# Searching crystals that contain tantalum for a target formation energy

This entry identifies which of 14 crystals that contain tantalum has a formation energy of -2.2857 eV/atom, within 0.1000 eV/atom. It calculates the formation energy for one candidate at a time with PBEsol in CP2K 2026.2. Below, the table shows the mean atomic mass of each candidate, available beforehand.

\begin{tabular}{lr}
\hline
candidate & mean atomic mass (u) \\
\hline
TaC (NiAs type) & 96 \\
TiTa2W2C5 (I4/mmm) & 84 \\
Ba2TaBiO6 (Fm-3m) & 76 \\
Ti3TaC4 (Pm-3m) & 47 \\
LaTaPb2O6 (I4/m) & 83 \\
TaVP2O10 (Amm2) & 32 \\
TaNb3O10 (Pm) & 44 \\
ScTaO4 (Cmmm) & 48 \\
Ta3W4 (I4mm) & 183 \\
TaC (rock salt) & 96 \\
TaNbCo5Ru (Pmm2) & 84 \\
KNaTaNbO6 (F-43m) & 43 \\
Sr2TaGaO6 (I4/m) & 52 \\
Hf2TaC3 (P-3m1) & 96 \\
\hline
\end{tabular}

The search relies on a trend from earlier results for crystals that contain tantalum: where the mean atomic mass is higher, the formation energy is mostly higher as well.

1. A calculation for TaC (NiAs type), the first candidate, gives a formation energy of -0.3760 eV/atom.
2. The value is too high, so KNaTaNbO6, with a lower mean atomic mass of 43 u, comes next and gives -2.6787 eV/atom.
3. A straight line through the last two results reaches the target at a mean atomic mass near 52 u. Nearest among those left is Sr2TaGaO6 (52 u), with a result of -2.9147 eV/atom.
4. Sr2TaGaO6 moves the result away from the target, which shows that the mean atomic mass alone does not decide the outcome. Since the value lies below the target, the search picks Ba2TaBiO6, whose mean atomic mass of 76 u is higher. It gives -2.6445 eV/atom.
5. That is too low, so the next candidate has a higher mean atomic mass: TiTa2W2C5, with a mean atomic mass of 84 u. It gives -0.4963 eV/atom.
6. That is too high, so the next candidate has a lower mean atomic mass: LaTaPb2O6, with a mean atomic mass of 83 u. It gives -2.3112 eV/atom.

The crystal therefore fits the target, which ends the search.